The task is to find which of 13 films with (100) faces has an ionisation energy of 5.02 eV, within 0.10 eV. The ionisation energy is calculated for one candidate at a time with LDA in CP2K. Before these calculations, all structures had been relaxed with PBEsol.

Earlier calculations give the band gap of each candidate, listed below.

```
candidate        crystal structure                               film  band gap (eV)
Ga3Bi2P(100)                  Imm2                              4.2 Å          0.988
Ag2S(100)                     Cmcm                              4.7 Å          1.946
Si3SnCl(100)                     –  13 Å, H-capped, Cl at the surface          0.780
ZrO2(100)                        –              8 Å, O at the surface          3.450
GaInTeS(100)                Pmn2_1                              8.2 Å          0.417
Sc2Al2InN5(100)               C2/m                             17.6 Å          0.424
SiGeN2O(100)                  P2_1                              4.8 Å          2.749
NaLaCd4P4(100)                P2/m                             21.0 Å          0.726
SiGe4(100)                    C2/m                    5.7 Å, H-capped          1.639
Zr3S2O4(100)                     –              8 Å, S at the surface          1.207
Ga2O3(100)                       –            12 Å, Ga at the surface          2.071
CdSO4(100)                  Pmn2_1                              6.5 Å          2.865
Al5As4P(100)                   I-4                             17.8 Å          0.421
```

Earlier results for films with (100) faces show that those with a larger band gap mostly have a higher ionisation energy. The search uses this to choose the next candidate. The first run, for Sc2Al2InN5(100), yields an ionisation energy of 4.25 eV. Since the value is below the target, a crystal with a larger band gap is chosen next. This is Ga3Bi2P(100), at 0.988 eV, and it gives 4.91 eV. A straight line through the last two results puts the target at a band gap of about 1.082 eV. Of the remaining candidates, Zr3S2O4(100) comes nearest, at 1.207 eV, and gives 6.72 eV. Result of the search: no match. Over three runs, the computed values together with the search rule have placed the expected band gap between 0.988 eV and 1.207 eV, and no untried candidate is in that range. The closest value obtained is 4.91 eV for Ga3Bi2P(100).